## Ga5In3N8 (Pm): density against biaxial strain in the (001) plane

At which biaxial strain in the (001) plane does the density of Ga5In3N8 (Pm) come to 6.229 g/cm³? The answer is found by calculations with MACE-MPA-0 in MACE. A deviation of up to 0.006 g/cm³ is accepted. The available settings are limited to 0, +0.5, +1 and +1.5 %.

Run one uses 0 %. It yields 6.354 g/cm³. The current value is too high. It is known that stretching a crystal usually lowers its density. The search therefore moves to +0.5 %, which gives 6.311 g/cm³. The linear estimate through the two latest points is +1.45 %. Rounded to an available setting, this is +1.5 %. The calculation there gives 6.225 g/cm³. This meets the tolerance. The workflow ends the search.